This section searches for the biaxial strain in the (001) plane that gives Ga6As5P (Cm) a density of 4.91 g/cm³, with a tolerance of 0.01 g/cm³. All runs use GFN1-xTB, as implemented in tblite. Calculations are available only at -2.25, -1.5, -0.75 and 0 %.

The search begins at 0 %, with a result of 4.80 g/cm³.
Given that stretching a crystal usually lowers its density and that the present value is too low, the next run uses -0.75 %. Its result is 4.85 g/cm³.
A straight line through the last two runs reaches the target at about -1.65 %. The nearest available setting is -1.5 %, which gives 4.90 g/cm³.
This meets the target: -1.5 %, with 4.90 g/cm³.